Tuning the volume per atom of NbN (WC type) by biaxial strain in the (0001) plane

Aim: find the biaxial strain in the (0001) plane at which NbN (WC type) has a volume per atom of 10.86 Å³ (tolerance 0.01 Å³). Method: PBE, run in the unnamed code. Only -0.5, 0, +0.5 and +1 % can be run, and nothing else is available.

At 0 % the result is 10.94 Å³. As the value is too high and stretching a crystal usually gives it more volume, the search moves to -0.5 %. This gives 10.85 Å³. That meets the target of 10.86 Å³ within tolerance. No further runs needed.